Searching crystals of four elements for a target effective electron mass

Which of these 11 crystals of four elements has an effective electron mass of 0.419 mₑ, give or take 0.020 mₑ? We go through them one by one, computing the effective electron mass with PBEsol in VASP. To start with, this is the band gap of each candidate from earlier calculations:

```
candidate,structure,band gap (eV)
AlIn2As2P,I-4m2,0.60
LiGaSnS4,I-4,2.27
Hf2Si3GeN8,Pm,2.18
Ca2ZrHfO6,P4/mmm,3.40
K5NaSb2O8,P2,1.87
Sr3HfSn2O9,Cmmm,2.57
MgPbSb4O12,P-31m,2.25
Ba3HfTiO7,I4mm,1.87
LaNbPb2O6,Fm-3m,1.57
Na6Li2HfO6,P1,2.92
GaAuSiSe4,I-4,1.06
```

For crystals of four elements, earlier results show that the band gap and the effective electron mass mostly rise together, with a larger band gap going along with a larger effective electron mass, and that guides the search.

First up is AlIn2As2P, which gives 0.048 mₑ. Since that is too low, Hf2Si3GeN8, with a larger band gap of 2.18 eV, is next. Result: 0.738 mₑ. Drawing a straight line through the last two points, the target should sit near a band gap of 1.45 eV. The closest remaining candidate is LaNbPb2O6, at 1.57 eV, which gives 0.280 mₑ. We're below the target, so we pick K5NaSb2O8, whose band gap of 1.87 eV is larger. That gives 0.416 mₑ. This is the one we wanted, and the search ends after four runs.